I look for the pressure at which the lattice parameter b of FeSb2S4 (Pnma) comes to 3.625 Å, within 0.003 Å, using r2SCAN in VASP. My calculations cover 0, 2, 4 and 8 GPa and nothing else.

The run at 8 GPa comes first and gives 3.583 Å. The last result was too low. Since pressure usually shortens the lattice parameters, the target lies toward 4 GPa, and that run gave 3.611 Å. A linear estimate from the last two runs puts the target near 2.0 GPa, so I run at 2 GPa, the closest available setting. It gives 3.626 Å. With this, the search is done. The result is within the tolerance, and it took three runs.